We seek the biaxial strain in the (001) plane at which BaAl4PbTe8 (P422) has an in-plane stress of 0.69 GPa, to within 0.10 GPa, and we use SevenNet-l3i5 in SevenNet to find it. The setting must come from the list -3, -1.5, +1.5 and +3 %, as these are the only values at which a run is possible.

We begin at -1.5 % and obtain -0.68 GPa. So far the value is too low. Given that more stretching needs more tensile stress, the search turns to +1.5 %, where the calculation yields 0.64 GPa. Here the result reaches the target of 0.69 GPa within the tolerance, and the search ends.